**Hunting through crystals of two elements for a target density**

I had 11 crystals of two elements and wanted one with a density of 3.3 g/cm³, give or take 0.3 g/cm³. Using PBE+D3 in JDFTx 1.7.0, I calculated the density for one candidate after another.

I started from the known mean atomic mass of each candidate:

```
candidate  structure  mean atomic mass (u)
HfO2        fluorite                 70.16
SnAs       rock salt                 96.82
ZrB2          P6/mmm                 37.61
HfC        rock salt                 95.25
CaSi2           R-3m                 32.08
CsI        CsCl type                129.91
MnSe       rock salt                 66.95
MoSi2         I4/mmm                 50.71
SnO           P4/nmm                 67.35
PtS2       CdI2 type                 86.40
SiC         wurtzite                 20.05
```

To pick the next candidate, I leaned on a pattern seen in earlier results for crystals of two elements: where the mean atomic mass is higher, the density is mostly higher as well.

I started with SnAs, which gives 6.7 g/cm³.

The result is above the target, so I picked MnSe, whose mean atomic mass is lower at 66.95 u. It gives 5.9 g/cm³.

The value is too high, so the next candidate has a lower mean atomic mass: ZrB2, at 37.61 u, giving 6.2 g/cm³.

With ZrB2, the value went the wrong way despite the rule of thumb. Clearly the mean atomic mass is not the whole story, and the search continues. Since the value is too high, I chose SiC, with a mean atomic mass of 20.05 u, which is lower. The result is 3.2 g/cm³.

So this is the crystal the search was meant to find.